Which of 11 crystals of three elements has a band gap of 1.171 eV, within 0.100 eV? Runs with LDA in VASP test one candidate at a time. These calculations start from structures relaxed with another method, PBE. Known mean atomic mass of the candidates:

\begin{tabular}{lr}
\hline
candidate & mean atomic mass (u) \\
\hline
NbAlO4 (Imm2) & 31 \\
RbGeI3 (P2\_1/m) & 108 \\
Al4As3P (Amm2) & 45 \\
Ge2N2O (Cmc2\_1) & 38 \\
Al2CoIr (P2\_1) & 76 \\
SiGeO4 (I-4) & 27 \\
MgOsP2 (R3m) & 69 \\
Nb4VN5 (I4/mmm) & 49 \\
VRuN2 (P4/mmm) & 45 \\
LiAg3O2 (R-3m) & 60 \\
TaNbP2 (Cm) & 84 \\
\hline
\end{tabular}

Earlier data on crystals of three elements: mean atomic mass and band gap mostly move in opposite directions. So a higher mean atomic mass points to a smaller band gap. This guides the selection. NbAlO4 is calculated first. The band gap is 3.627 eV. Too high. So the next candidate has a higher mean atomic mass. This is MgOsP2, at 69 u. Result: 0.000 eV. A straight line through the last two results puts the target at a mean atomic mass of about 57 u. Of the candidates left, LiAg3O2 comes nearest with 60 u, and it gives 0.886 eV. A straight line through the last two results puts the target at a mean atomic mass of about 57 u. Closest among those left is Nb4VN5 (49 u), which gives 0.000 eV. The result for Nb4VN5 moved away from the target. This goes against the rule of thumb. So the mean atomic mass is not all that counts. The search goes on. Since that is too low, we pick Al4As3P, whose mean atomic mass is lower at 45 u. Its result is 1.235 eV. This crystal meets the target. The search is complete.